The question was which of 10 crystals that contain antimony had a volume per atom of 29.8 Å³, within 0.2 Å³. The volume per atom was calculated for one candidate at a time with PBEsol+D3 in SIESTA 5.4.2. The table below gives the mean atomic mass of every candidate, which was known beforehand.

```
candidate          mean atomic mass (u)
In4SbAsP2 (P-4m2)                  89.7
Al6Sb2As3P (Pmm2)                  55.1
BSbO4 (P6_422)                     32.8
GaAlSb2 (P3m1)                     85.1
GaInSbP (Pmm2)                     84.3
Ga6Sb2AsP3 (P1)                    69.1
Ca2AuSb (Heusler)                  99.7
AlIn4SbAs3P (P1)                   86.4
Ga4SbAsP2 (R3m)                    67.2
Bi2Sb2Te3Se3 (Pm)                 128.1
```

In selecting candidates, I relied on the trend found earlier for crystals that contain antimony: those with a higher mean atomic mass mostly showed a larger volume per atom. Starting with AlIn4SbAs3P, the volume per atom was found to be 27.4 Å³. To bring the value up, the search moved to a higher mean atomic mass: Ca2AuSb, with 99.7 u, gave 24.9 Å³. The result for Ca2AuSb moved away from the target, against the rule of thumb, which showed that the mean atomic mass was not all that mattered. The search was continued. As the result lay below the target, Bi2Sb2Te3Se3 was taken next for its higher mean atomic mass of 128.1 u, and it gave 29.7 Å³. It was thus the crystal the search had aimed at, and no further candidates were examined.